### The product of resistivity and mean free path of elemental crystals and how to select by it

Consider 9 elemental crystals. Using rSCAN in VASP, we calculate the product of resistivity and mean free path candidate by candidate until one reaches 8.590 ×10⁻¹⁶ Ω m² within 0.100 ×10⁻¹⁶ Ω m².

For each candidate, the volume per atom has been calculated before, and we gather these values in the table below.

| candidate | volume per atom (Å³) |
|---|---|
| Al (fcc) | 15.93 |
| Al (hcp) | 16.05 |
| Al (bcc) | 16.24 |
| Ir (fcc) | 14.30 |
| Mo (bcc) | 15.62 |
| Tc (fcc) | 14.20 |
| Pd (fcc) | 14.90 |
| Au (fcc) | 17.54 |
| Pt (fcc) | 15.32 |

Earlier results give a useful hint here. For elemental crystals, a larger volume per atom mostly goes together with a larger product of resistivity and mean free path, so we can use the volume per atom of each candidate to guide the choice. First we calculate Pt and obtain a product of resistivity and mean free path of 3.624 ×10⁻¹⁶ Ω m². Since the result is too low, we choose Al (bcc), whose volume per atom of 16.24 Å³ is larger. The calculation gives 4.573 ×10⁻¹⁶ Ω m². The value lies below the target, so the next candidate should have a larger volume per atom. We take Au, with 17.54 Å³, and obtain 8.551 ×10⁻¹⁶ Ω m². The result meets the condition, so this is the crystal sought, found after three runs.